Calculations with PBEsol in GPAW 26.7.0 were used to find the biaxial strain in the (001) plane at which CdGeH2O4 (Pm) attains an in-plane stress of 1.076 GPa, within 0.200 GPa. Calculations can be performed only at the following settings: -1, -0.5, +0.5 and +1 %.

The calculation at -1 %, the first of the series, gave -2.346 GPa.

The result up to this point was too low. This, together with the fact that more stretching needs more tensile stress, led to -0.5 % being calculated next, and -1.118 GPa was obtained.

By a linear estimate, the target is reached at about +0.39 %. The run at the nearest setting, +0.5 %, yielded 1.183 GPa.

This lies within the tolerance, and the search was ended after three runs.